Search among crystals that contain titanium for a given density of states near the Fermi level

The 12 candidates are crystals that contain titanium, and the aim is a density of states near the Fermi level of 1.04 states/eV per atom within 0.03 states/eV per atom. Calculations use PBEsol in Quantum ESPRESSO, one candidate per run.

Earlier calculations give the following values of volume per atom for the candidates.

\begin{tabular}{lrr}
\hline
candidate & structure & volume per atom (Å³) \\
\hline
Ti3TaW4 & Cmmm & 15.989 \\
TiNbAl2 & Pmmm & 16.030 \\
TiGaP & P-62m & 14.963 \\
TiNiSb & half-Heusler & 16.876 \\
Ti2VWSi4 & Pmmm & 13.834 \\
TiCr2WC2 & P4mm & 10.647 \\
Ti3V2CN4 & R3m & 9.024 \\
Ti2O3 & R3m & 10.730 \\
TiNb2N3 & I4/mmm & 10.121 \\
Sr2TiMoO6 & I4/m & 12.048 \\
ZrTiC2 & P4/mmm & 11.406 \\
LaYTi2Se6 & Fm-3m & 23.107 \\
\hline
\end{tabular}

The choice was guided by earlier results for crystals that contain titanium: where the volume per atom is larger, the density of states near the Fermi level is mostly higher as well.

ZrTiC2 is calculated first. Its density of states near the Fermi level comes out as 0.16 states/eV per atom. Too low. Next comes TiNiSb, whose volume per atom is larger (16.876 Å³). Result: 1.06 states/eV per atom. This crystal matches the target, so the search is stopped. Total: two runs.